**Screening of crystals of space group I-42d by transverse speed of sound**

To identify which of 14 crystals of space group I-42d had a transverse speed of sound of 1.777 km/s within 0.080 km/s, the candidates were calculated individually with PET-MAD-S 1.6 in UPET 0.3.1. Previously calculated values of the mean nearest-neighbour distance for the candidates were as follows.

| candidate | mean nearest-neighbour distance (Å) |
|---|---|
| CaLa2Se4 | 2.993 |
| CdGeAs2 | 2.498 |
| TlCuTe2 | 2.659 |
| LiGaS2 | 2.321 |
| CdSnSb2 | 2.827 |
| Hf2SiN4 | 1.838 |
| ZnSnAs2 | 2.504 |
| TlAgS2 | 2.549 |
| ZnCdTe2 | 2.698 |
| CdSiAs2 | 2.438 |
| AgBO2 | 1.725 |
| LiGaSe2 | 2.450 |
| GaCuTe2 | 2.592 |
| SiPbC2 | 2.000 |

For crystals of space group I-42d, previous results indicated that the mean nearest-neighbour distance and the transverse speed of sound mostly moved in opposite directions, those with a larger mean nearest-neighbour distance having a lower transverse speed of sound. This informed the selection.

The first candidate was GaCuTe2, whose transverse speed of sound came out as 2.029 km/s. Being too high, the result led to the choice of ZnCdTe2, a crystal with a larger mean nearest-neighbour distance of 2.698 Å, which yielded 1.767 km/s. With this result the search was complete, as the crystal met the target.